Among 11 crystals that contain scandium, we look for one with a band gap within 0.10 eV of 4.63 eV. Calculations with PBEsol in Quantum ESPRESSO 7.5 are run for one candidate at a time. For each candidate the volume per atom is already known from earlier calculations:

| candidate | structure | volume per atom (Å³) |
|---|---|---|
| LiSc | P4/mmm | 21.3 |
| Sc2AlGaN4 | R3m | 10.0 |
| ScAl2GaO6 | P-3m1 | 10.0 |
| Sc3Ga3WO12 | R3 | 10.8 |
| LaScAlBiO6 | R3 | 12.0 |
| ScAlO3 | cubic perovskite | 9.4 |
| Y2Sc3Al2N7 | R3m | 11.2 |
| ScAlO3 | Pnma | 9.3 |
| ScGaInN3 | P3m1 | 11.0 |
| Y4Sc2GaInN8 | Cm | 12.8 |
| Sc3AlN4 | R-3m | 10.4 |

For crystals that contain scandium, earlier results show that volume per atom and band gap mostly move in opposite directions: a larger volume per atom usually means a smaller band gap. The choice follows from this.

The search starts with ScAlO3 (cubic perovskite), which gives 1.45 eV. This is too low, so the next candidate should have a smaller volume per atom: ScAlO3 (Pnma), with 9.3 Å³. It gives 4.66 eV. Its value matches the target of 4.63 eV within the tolerance, and the search stops after two runs.